Search among crystals that contain nitrogen for a target mean nearest-neighbour distance

Task: find which of 14 crystals that contain nitrogen has a mean nearest-neighbour distance of 1.110 Å, within 0.040 Å. The mean nearest-neighbour distance is calculated for one candidate at a time with r2SCAN+D3(BJ) in the unnamed code.

The mean atomic mass is already known for all candidates and is listed as follows.

```
candidate           mean atomic mass (u)
NbN (WC type)                         53
CaGaN (P4/nmm)                        41
HfNbCN (P2/m)                         74
YAl2B3N6 (P-6m2)                      22
H3C4S3N (P2_1/c)                      15
TiMoN (I4_1md)                        53
Ge3N4 (P31c)                          39
HfMo3N4 (I4/mmm)                      65
Sc4CN3 (Pm-3m)                        29
Lu3InN4 (C2/m)                        87
H10C14SNO (P2_1/c)                     9
H4CN2O (P2_1/c)                        8
HgH4C3NF2 (P-1)                       27
AsNF2 (Cmc2_1)                        32
```

For crystals that contain nitrogen, earlier results link a higher mean atomic mass to a mostly larger mean nearest-neighbour distance. The next candidate is chosen on that basis. HfMo3N4 is calculated first and gives 2.160 Å. Too high. Moving to a lower mean atomic mass, H10C14SNO (9 u) is calculated and yields 1.174 Å. Since the result is above target, H4CN2O is chosen for its lower mean atomic mass of 8 u. It gives 1.092 Å. The search ends here with this crystal. Total: three runs.